I wanted to find which of 13 films that contain ruthenium has a surface energy of 1.8 J/m², within 0.1 J/m², calculating the surface energy for one candidate at a time with r2SCAN in the unnamed code.

From earlier calculations I already have the mean nearest-neighbour distance for every candidate, as shown in the following table.

```json
[
  {"candidate": "Al2RhRu(110)", "crystal structure": "P4/mmm", "film": "6.3 Å", "mean nearest-neighbour distance (Å)": 2.5479},
  {"candidate": "Sc3AuRu2(101)", "crystal structure": "P4/mmm", "film": "12.3 Å", "mean nearest-neighbour distance (Å)": 2.6795},
  {"candidate": "TiAl5Ru6(010)", "crystal structure": "Cmmm", "film": "19.0 Å", "mean nearest-neighbour distance (Å)": 2.5731},
  {"candidate": "IrRu2(100)", "crystal structure": "Immm", "film": "9.5 Å", "mean nearest-neighbour distance (Å)": 2.5880},
  {"candidate": "IrRuSiGe(110)", "crystal structure": "P4mm", "film": "4.1 Å", "mean nearest-neighbour distance (Å)": 2.5188},
  {"candidate": "RuS2(001)", "crystal structure": "Pa-3", "film": "5.6 Å", "mean nearest-neighbour distance (Å)": 2.2048},
  {"candidate": "NiRuSi2(100)", "crystal structure": "Pmn2_1", "film": "9.0 Å", "mean nearest-neighbour distance (Å)": 2.3012},
  {"candidate": "Zn3Ru(100)", "crystal structure": "I4/mmm", "film": "7.4 Å", "mean nearest-neighbour distance (Å)": 2.5377},
  {"candidate": "TiAlRu2(110)", "crystal structure": "P4/mmm", "film": "8.5 Å", "mean nearest-neighbour distance (Å)": 2.5741},
  {"candidate": "Al5CoRu4(110)", "crystal structure": "P4/mmm", "film": "4.2 Å", "mean nearest-neighbour distance (Å)": 2.5020},
  {"candidate": "Nb8Ru(101)", "crystal structure": "I4/mmm", "film": "6.1 Å", "mean nearest-neighbour distance (Å)": 2.6217},
  {"candidate": "RuP3(001)", "crystal structure": "P-1", "film": "18.1 Å", "mean nearest-neighbour distance (Å)": 2.2212},
  {"candidate": "CaRu2O6(11-20)", "crystal structure": "P-31m", "film": "10.4 Å", "mean nearest-neighbour distance (Å)": 1.9116}
]
```

For films that contain ruthenium, earlier results show that a larger mean nearest-neighbour distance mostly goes with a higher surface energy, and I choose the next candidate on that basis.

Starting candidate: IrRuSiGe(110), result 1.5 J/m². Since the value falls short of the target, I took IrRu2(100), whose mean nearest-neighbour distance is larger at 2.5880 Å. The result was 3.2 J/m². A straight line through the last two results puts the target at a mean nearest-neighbour distance of about 2.5310 Å. Of the remaining candidates, Zn3Ru(100) comes nearest (2.5377 Å), and it gave 1.8 J/m². This is the crystal the search was meant to find, and no further candidates need checking.